**Which strain along [001] under uniaxial stress gives TiSn3Se4S4 (C2/m) the right density**

We want to find the strain along [001] under uniaxial stress at which TiSn3Se4S4 (C2/m) has a density of 4.607 g/cm³, give or take 0.005 g/cm³. To get there, we run PET-OMat-S in UPET. Keep in mind that the choices are -2.4, -1.2, 0, +1.2 and +2.4 %. We can't do a run at any other setting.

At 0 %, the result is 4.661 g/cm³. So far the result is too high. The physics helps here: stretching a crystal usually lowers its density. Following that, we pick +2.4 %, which comes out at 4.607 g/cm³. This result meets the target within the tolerance, and with two runs made, we're finished.